Screen of niobium-doped crystals that contain nitrogen by substitution energy

The target is a substitution energy of 1.193 eV, with a tolerance of 0.100 eV, among 13 niobium-doped crystals that contain nitrogen. Each candidate is calculated in turn with PBEsol in VASP.

Earlier calculations give the distance to the site's neighbours for every candidate, as listed here.

```
candidate  crystal structure                                                             defect  mean distance to neighbours (Å)
SiGeSnN4                  Cc                                         Nb-doped, cell of 28 atoms                            1.963
WN                   WC type                                         Nb-doped, cell of 36 atoms                            2.199
Hf3TiN4                 Pmmm                                         Nb-doped, cell of 32 atoms                            2.235
Zr3HfN4                Pm-3m                                         Nb-doped, cell of 32 atoms                            2.305
MoN2                P6_3/mmc                                         Nb-doped, cell of 24 atoms                            2.108
ZrTiTa2N4               Pmm2  Nb-doped, −1% biaxial strain in the (001) plane, cell of 32 atoms                            2.186
Ta4CN                  P-3m1                                         Nb-doped, cell of 24 atoms                            2.181
Zr2HfN3                P-3m1                                         Nb-doped, cell of 24 atoms                            2.271
TaMo3N4                P-6m2                                         Nb-doped, cell of 32 atoms                            2.181
Hf2TiCN2               P-3m1                                         Nb-doped, cell of 24 atoms                            2.235
Zr2CN                   R-3m                                         Nb-doped, cell of 28 atoms                            2.270
TaWMoN3                 P3m1                                         Nb-doped, cell of 24 atoms                            2.209
ZrTi2N3               I4/mmm                                         Nb-doped, cell of 30 atoms                            2.216
```

The choice of candidates follows a pattern seen in earlier results for niobium-doped crystals that contain nitrogen: a larger distance to the site's neighbours mostly comes with a higher substitution energy.

For Nb-doped MoN2, the first candidate, the result is -0.345 eV. The result falls short of the target. Moving to a larger distance to the site's neighbours, the next candidate is Nb-doped ZrTi2N3 (2.216 Å), which gives 1.229 eV. This is the crystal that was looked for, so the search ends here.